**Lattice parameter b of AlGa5Sb6 (Cm) as a function of share of Sb replaced by P**

Which share of Sb replaced by P gives AlGa5Sb6 (Cm) a lattice parameter b of 4.3542 Å, within 0.0200 Å? Runs with PET-MAD-S 1.6 in UPET settle it. Calculations can be done at 0, 16.7, 50, 83.3 and 100 % and at no other setting.

A run at 83.3 % yields 3.9266 Å.

That is too low, and one run does not show which way to go. A second run at 50 % gives 4.0833 Å.

The last step moved toward the target but fell short. A run further on, at 16.7 %, gives 4.2641 Å.

By a straight line through the last two points, the target lies at about 0 %. 0 % is the nearest setting and gives 4.3480 Å.

That result is close enough to 4.3542 Å. The search stops after four runs.